At which biaxial strain in the (001) plane does InTe (rock salt) have an in-plane stress of -1.19 GPa, within 0.10 GPa? Calculations with LDA in GPAW provide the answer. We cannot choose the setting freely, because runs are possible only at -1, -0.5, +0.5 and +1 %.

Our first run is at +0.5 %. It gives 0.54 GPa. As more stretching needs more tensile stress, and the present value is too high, the search moves towards -0.5 %. With this setting we obtain -0.59 GPa. The linear estimate from the last two runs is about -1.03 %. The nearest available setting is -1 %, and there the value is -1.22 GPa. Since this lies within the tolerance, no further runs are needed. In total the search took three runs.